The question is at which strain along [1-100] under uniaxial stress the maximum zone-centre phonon frequency without LO shift of GaN (wurtzite) reaches 875.9 cm⁻¹, within 0.8 cm⁻¹. Calculations with Stillinger-Weber in LAMMPS answer it. Runs are available only at -2.4, -1.2, 0, +1.2 and +2.4 %.

Run one is at 0 % and gives 866.5 cm⁻¹. This is below the target. A second run at +1.2 % is needed to see the trend. It gives 863.2 cm⁻¹. A straight line through the last two results meets the target near -3.4 %. The run at -2.4 % gives 875.5 cm⁻¹. This value lies close enough to the target of 875.9 cm⁻¹. The search is complete.